Among 14 crystals that contain gold, the aim was to find one with a density of 8.458 g/cm³ within 0.200 g/cm³. The density was calculated for one candidate at a time with PET-OMAD-S in UPET. For all candidates, the mean atomic mass had been determined previously. The values are listed below.

| candidate | mean atomic mass (u) |
|---|---|
| TiAlAu2 (Heusler) | 117.2 |
| TiCoAuMo (P4mm) | 99.9 |
| YAuO2 (P6_3/mmc) | 79.5 |
| CuAuIBr (Pmm2) | 116.8 |
| GaAuBrN (R3m) | 90.2 |
| GaAuAsP (R3m) | 93.1 |
| Sc3CuAu2Si3 (Amm2) | 75.2 |
| In2Ag3Au (P-6m2) | 125.0 |
| CuAu5 (R32) | 174.7 |
| Li6InAuS4 (R-3) | 40.1 |
| LaAuGe (P6_3mc) | 136.2 |
| LaAlAu3Sn (P2/m) | 145.9 |
| AuSb2 (Pa-3) | 146.8 |
| BaAuSF (P4/nmm) | 96.3 |

Among crystals that contain gold, earlier results showed that the density was mostly higher where the mean atomic mass was higher, and candidates were chosen accordingly.

Starting with Li6InAuS4, we obtained 3.719 g/cm³. Since the value fell short of the target, the next candidate had a higher mean atomic mass. This was GaAuBrN (90.2 u), which gave 8.699 g/cm³. The value was above the target. A crystal with a lower mean atomic mass, YAuO2 at 79.5 u, was calculated next and yielded 8.175 g/cm³. No further candidate was calculated. Taken together, the results and the search rule indicated mean atomic mass between 79.5 u and 90.2 u for the wanted crystal, yet no untried candidate had a value there. Of all the results, that of GaAuBrN came closest, with 8.699 g/cm³.